This entry searches for the biaxial strain in the (100) plane at which Si3GeO8 (C2/m) has a band gap of 6.27 eV, within 0.04 eV. All runs use GLLB-SC in GPAW. Relaxation of the structures was done earlier, with PBEsol. Runs are available only at -1, 0, +1 and +2 %.

Run 1 at +2 % gives 5.98 eV. The first run sat at an extreme setting and came out too low. That leaves settings on one side only. +1 % is next. It gives 6.19 eV.

The last step went the right way, but not far enough. The next run is at -1 %, further on. It gives 6.64 eV. The runs at -1 % and +1 % are on either side of the target. The next one is at 0 % and gives 6.40 eV. No available setting hits 6.27 eV. Between 0 % and +1 % the result crosses the target, but both ends fall outside the tolerance. Nearest: +1 %, 6.19 eV. Straight-line estimate: about +0.6 %.